**Which of the crystals that contain zirconium has the wanted mean nearest-neighbour distance**

The mean nearest-neighbour distance is to be 2.468 Å, within 0.020 Å, for one of 13 crystals that contain zirconium. Candidates are calculated singly with PET-OMAD-S, using UPET 0.3.1. The mean atomic mass, already known for each candidate, is listed below.

| candidate | mean atomic mass (u) |
|---|---|
| ZrTi6PtSi8 (Pm) | 49.9 |
| Na2ZrMoO6 (R3) | 32.9 |
| Y3ZrB8 (P6/mmm) | 37.0 |
| ZrHfSi2 (P2_1/m) | 81.5 |
| ZrNiSi (Pnma) | 59.3 |
| ZrRuP (P-62m) | 74.4 |
| Zr3HfSi4Se2S2 (I4mm) | 65.5 |
| Zr2TiMoSi8 (Amm2) | 45.9 |
| ZrHfPd2Si4 (Pm) | 74.4 |
| Zr3N4 (Fd-3m) | 47.1 |
| ZrHf3Si4Se2S2 (I4mm) | 80.1 |
| ZrTiNb2Si4 (Pmm2) | 54.7 |
| ZrB12 (Fm-3m) | 17.0 |

In earlier results for crystals that contain zirconium, the mean atomic mass and mean nearest-neighbour distance mostly rise together, a higher mean atomic mass going with a larger mean nearest-neighbour distance. This shapes the choice.

The calculation for ZrHfPd2Si4, taken first, gives 2.507 Å.

Too high. We therefore take Zr3HfSi4Se2S2, whose mean atomic mass is lower (65.5 u), and obtain 2.625 Å.

Contrary to the rule of thumb, Zr3HfSi4Se2S2 took the result further from the target. The mean atomic mass alone does not decide the matter, and we go on. Since the value exceeds the target, we choose a lower mean atomic mass: ZrTiNb2Si4 (54.7 u), which gives 2.596 Å.

Too high, so Zr3N4 is tried next, with its lower mean atomic mass of 47.1 u. Result: 2.118 Å.

The linear estimate for the mean atomic mass is about 52.7 u. The nearest candidate left is ZrTi6PtSi8 (49.9 u), giving 2.482 Å.

That matches the target within the tolerance, and the search is complete after five runs.